Among 11 crystals that contain zinc, the aim was to find one whose mean nearest-neighbour distance is 2.3770 Å, give or take 0.0300 Å. Each candidate was calculated in turn with LDA, using VASP.

We already have the mean atomic mass for all of them, as listed here.

```
candidate   structure  mean atomic mass (u)
ZnGeN2           Ima2                 41.51
MgZn2Te3         Imm2                 89.64
Zn3Se2S          P3m1                 64.36
ZnCu2SiS4       I-42m                 43.60
ZnAl2Se2S2       Cmm2                 48.77
KZnCO3F         P-6m2                 26.21
MgZn4Te5        I-4m2                 92.38
ZnCo6GeC2      P4/mmm                 51.56
Mg2ZnO3          P3m1                 27.00
Zn3SeS2            Cc                 56.54
ZnCd3Te3Se        R3m                108.05
```

Earlier results for crystals that contain zinc show that those with a higher mean atomic mass mostly have a larger mean nearest-neighbour distance, and I used that to guide the choice.

Mg2ZnO3 was calculated first and gave a mean nearest-neighbour distance of 1.9521 Å. That is too low, so the next candidate had a higher mean atomic mass: Zn3Se2S, at 64.36 u. It gave 2.3611 Å. This crystal fits the target, so no further candidates needed checking.